For Mg2ZnO3 (P-3m1), the biaxial strain in the (11-20) plane is varied until the in-plane stress comes to -3.499 GPa within 0.300 GPa. Runs use SIESTA 5.4.2 with optB88-vdW. The available settings are -1, -0.5, +0.5 and +1 %. Runs at other settings are not possible.

The search starts at +1 % with a result of 3.658 GPa. With the value too high, the search moves toward -0.5 % because more stretching needs more tensile stress. That run gives -1.651 GPa. A straight line through the last two runs reaches the target at about -1.02 %. The nearest available setting, -1 %, gives -3.323 GPa. That is close enough to -3.499 GPa, and no further runs are made.